We look for the biaxial strain in the (0001) plane at which the mean nearest-neighbour distance of MgZn5O6 (P3m1) reaches 1.979 Å, within 0.001 Å, using PET-OMAD-S in UPET 0.3.1. Runs can only be done at -1, 0, +1 and +2 %.

At 0 %, the first result is 1.971 Å.

It is known that stretching a crystal usually moves its atoms apart. As the current value is too low, the search moves to +1 % and obtains 1.979 Å.

The target of 1.979 Å is thus met within the tolerance after two runs.